We sought which of 11 films with (11-20) faces has a surface energy of 0.450 J/m², within 0.070 J/m², calculating the surface energy one candidate at a time with PBE in Quantum ESPRESSO 7.5. Earlier calculations provide the mean nearest-neighbour distance for every candidate, as summarized below.

```
candidate        crystal structure    film  mean nearest-neighbour distance (Å)
GaInAsP(11-20)                P3m1   6.2 Å                               2.4402
ZnGeN2(11-20)                  R3m   6.4 Å                               1.8558
MgSnBi2(11-20)                 R3m   4.8 Å                               2.8642
Si2GeC(11-20)                 P3m1   6.9 Å                               2.0000
TiAs(11-20)               P6_3/mmc   9.1 Å                               2.4996
Cs6IClO2(11-20)              P-6m2  16.2 Å                               3.0073
CaCuP(11-20)              P6_3/mmc   8.1 Å                               2.4629
LiNbO2(11-20)             P6_3/mmc   5.8 Å                               1.9737
LiCoO2(11-20)                 R-3m   8.5 Å                               1.9134
PdPtBiSb(11-20)               P3m1   4.3 Å                               2.6567
VCoP2(11-20)              P6_3/mmc   8.2 Å                               2.2179
```

The choice among the candidates is guided by earlier results for films with (11-20) faces, in which a larger mean nearest-neighbour distance mostly came with a lower surface energy.

We began with GaInAsP(11-20), whose surface energy comes out as 0.521 J/m². With the result above the target, we turned to CaCuP(11-20), whose mean nearest-neighbour distance of 2.4629 Å is larger, and found 1.046 J/m². The value for CaCuP(11-20) departs further from the target, against the expected trend, so the mean nearest-neighbour distance is evidently not the only factor. Being too high, this led us to a candidate with a larger mean nearest-neighbour distance, namely MgSnBi2(11-20) (2.8642 Å), for which the calculation gives 0.268 J/m². A linear estimate from the last two results places the target near a mean nearest-neighbour distance of 2.7703 Å. The closest remaining candidate is PdPtBiSb(11-20), with 2.6567 Å. It gives 0.439 J/m². This crystal is therefore the one that was looked for, and the search ends after four runs.